Among 8 crystals that contain oxygen, one with a band gap within 0.07 eV of 1.91 eV is sought. Calculations are performed with PBE in CP2K 2026.2 for a single candidate at a time.

Earlier calculations provide the mean nearest-neighbour distance for every candidate, as given in the following table.

| candidate | structure | mean nearest-neighbour distance (Å) |
|---|---|---|
| LaScSi2O7 | C2 | 1.7478 |
| CdCO3 | R-3c | 1.5114 |
| MoSnO5 | Pm | 1.9013 |
| KScTi2O6 | I-42m | 2.0590 |
| ZrGePbO6 | P2 | 1.8579 |
| Si2GeSnO8 | C2/m | 1.8434 |
| Na4IrO4 | I4/m | 2.0939 |
| MgZn8SnO10 | P-4 | 2.0286 |

In earlier results for crystals that contain oxygen, the crystals with a larger mean nearest-neighbour distance mostly have a smaller band gap. The search makes use of this. Starting with LaScSi2O7, one obtains a band gap of 4.53 eV. As the result exceeds the target, the next candidate should have a larger mean nearest-neighbour distance. Na4IrO4, at 2.0939 Å, is chosen and yields 0.00 eV. A linear estimate from the two latest results gives a mean nearest-neighbour distance of approximately 1.9480 Å. Of the candidates not yet calculated, MoSnO5 lies nearest at 1.9013 Å, and it yields 0.79 eV. Since the result is too low, the search moves to a smaller mean nearest-neighbour distance. The candidate Si2GeSnO8, whose mean nearest-neighbour distance is 1.8434 Å, gives 1.91 eV. This crystal therefore meets the target of 1.91 eV, and the search concludes after four runs.